The question considered here is at which pressure the minimum direct gap of ZnPbSe2 (R3m) reaches 1.48 eV, to within 0.01 eV. It is answered by calculations with PBE in SIESTA. The crystal structures had previously been relaxed with PBEsol, and these calculations were made on the relaxed structures. Calculations can be performed only at the following settings: 0, 1.5, 3 and 4.5 GPa.

The initial run is made at 1.5 GPa. It gives 1.52 eV.

Being too high, this value calls for a second run, since the direction of change cannot be inferred from one result. At 4.5 GPa the value is 1.44 eV.

A straight line through the last two runs reaches the target at about 3.0 GPa. The nearest available setting is 3 GPa, which gives 1.48 eV.

With 1.48 eV at 3 GPa, the target is met after three runs.

The table below records each run in the sequence in which it was performed.

```
pressure (GPa)  minimum direct gap (eV)
1.5                                1.52
4.5                                1.44
3                                  1.48
```